### Which of the crystals with the rock-salt structure has the wanted Debye temperature?

This example searches 11 crystals with the rock-salt structure for a Debye temperature of 564 K, within 30 K. Using VASP with MS2, we calculate the candidates one by one.

For each candidate we already know the mean atomic mass, as the following table shows.

```
candidate  mean atomic mass (u)
HfN                       96.25
TiN                       30.94
TaC                       96.48
PbS                      119.63
PbSe                     143.09
SnSb                     120.23
ScN                       29.48
TaN                       97.48
HfC                       95.25
GaN                       41.87
InN                       64.41
```

Among crystals with the rock-salt structure, earlier results show a general pattern: where the mean atomic mass is higher, the Debye temperature is mostly lower. This helps guide the search. Our first choice is ScN, and its Debye temperature turns out to be 926 K. Too high. HfC, with a higher mean atomic mass of 95.25 u, comes next. It yields 560 K. With this result the search ends: this crystal is the one that was looked for.